## Sc2Al2InN5 (C2/m): setting the in-plane stress through the choice of biaxial strain in the (010) plane

The question is at which biaxial strain in the (010) plane the in-plane stress of Sc2Al2InN5 (C2/m) reaches -4.5 GPa, within 0.4 GPa. I approached it with PET-OMat-S calculations in UPET 0.3.1. It should be said that the calculations are restricted to -1, -0.5, +0.5 and +1 %.

At -0.5 %, the calculation gives -2.2 GPa. Because more stretching needs more tensile stress, and the current value is too high, the appropriate next step is -1 %. The run there gives -4.5 GPa. This agrees with -4.5 GPa within the tolerance, so no further runs are needed.